Among 13 films that contain phosphorus, a crystal with an electron affinity of 3.42 eV, within 0.09 eV, is sought. Each electron affinity comes from an HSE06@PBE calculation in GPAW 26.7.0, done one candidate after another. Structures used here come from an earlier relaxation with PBEsol. Earlier calculations give the band gap for each candidate, as listed below.

```
candidate          crystal structure                    film  band gap (eV)
AlGaIn2P4(010)                    Cm                   6.0 Å            1.8
GaP(11-20)                  wurtzite                   7.7 Å            2.4
BP(10-10)                   wurtzite                  13.8 Å            1.2
ZnSnP2(110)                    I-42d                   7.9 Å            1.3
K4HgP2(11-20)                   R-3m                   8.4 Å            1.0
AlGa4InAs2P4(010)                 Cm                   5.9 Å            0.7
BPC2(110)                          –  11 Å, B at the surface            0.8
ZnSnSbP(110)                       –   9 Å, P at the surface            0.7
LuPO4(110)                  I4_1/amd                   9.6 Å            6.5
Al2GaP3(11-20)                  P3m1                   3.9 Å            2.9
Al2InAsP2(11-20)                P3m1                   6.0 Å            1.1
MgSiP2(010)                   Pna2_1                  12.1 Å            2.4
AlIn2P3(11-20)                  P3m1                   4.1 Å            2.6
```

Among films that contain phosphorus, a larger band gap has mostly gone with a smaller electron affinity in earlier results. The search uses this as a guide.

1. First, Al2InAsP2(11-20) is calculated, giving 4.70 eV.
2. Since the result is too high, AlIn2P3(11-20) is chosen for its larger band gap (2.6 eV). It gives 3.40 eV.

This is within the tolerance of the target, so this crystal is the one sought.